Target: a band gap of 1.35 eV, within 0.03 eV. The candidates are 9 crystals that contain zinc. We run BLYP calculations in Quantum ESPRESSO, one crystal after another. All calculations start from structures relaxed with r2SCAN.

The mean atomic mass is already known for every candidate. It is listed below.

| candidate | structure | mean atomic mass (u) |
|---|---|---|
| Zn5TeSeS3 | Imm2 | 63 |
| Zn2SeS | Cm | 60 |
| Zn2GeSn2O8 | C2/m | 44 |
| MgZn2Te3 | P3m1 | 90 |
| Zn2TeS | Cm | 73 |
| MgZnO2 | P3m1 | 30 |
| Mg2ZnCdTeSO2 | Pm | 52 |
| Zn4TeSeS2 | Cm | 67 |
| Mg2ZnCdS2O2 | Pm | 40 |

We pick candidates using earlier results for crystals that contain zinc. In that group, a higher mean atomic mass mostly means a smaller band gap.

We start with MgZnO2. The result is 2.00 eV. Above target. The next choice is Mg2ZnCdTeSO2, with a higher mean atomic mass of 52 u. Its result is 0.00 eV. From a linear estimate, the target sits at a mean atomic mass of about 37 u. Mg2ZnCdS2O2 (40 u) is the closest candidate left. We get 1.39 eV. A straight line through the last two points hits the target near a mean atomic mass of 40 u. The best remaining match is Zn2GeSn2O8, at 44 u. Its result is 1.35 eV. This crystal matches the target within the tolerance. The search is done.